## Ir (Pm-3m): determination of the volume per atom that yields a target pressure

For Ir (Pm-3m), the volume per atom is varied until the pressure comes within 0.5 GPa of 0.2 GPa, with each setting calculated in VASP 6.6.1 at the r2SCAN level. Runs are possible at the following settings only: 12.261, 16.535, 16.603 and 16.61 Å³.

At 12.261 Å³, a value of 172.9 GPa is obtained in the first run.

Because a smaller volume means a higher pressure and the current value is too high, 16.535 Å³ is chosen for the next run. It yields 1.9 GPa.

The last two runs are joined by a straight line, which meets the target at roughly 16.577 Å³. A run at 16.603 Å³, the nearest available setting, yields 1.6 GPa.

From a linear estimate based on the last two results, the target is expected near 16.920 Å³. The closest setting that can be used is 16.61 Å³, where -0.8 GPa is obtained.

The target of 0.2 GPa is bracketed by the results for 16.603 Å³ and 16.61 Å³, two adjacent settings, and no further setting can be tried. Since neither result is within the tolerance, the search is ended without a match. The closest result, -0.8 GPa, belongs to 16.61 Å³. Interpolating linearly gives about 16.607 Å³ for the target.

The table below lists each run described above, in the order of execution.

```
volume per atom (Å³)  pressure (GPa)
12.261                         172.9
16.535                           1.9
16.603                           1.6
16.61                           -0.8
```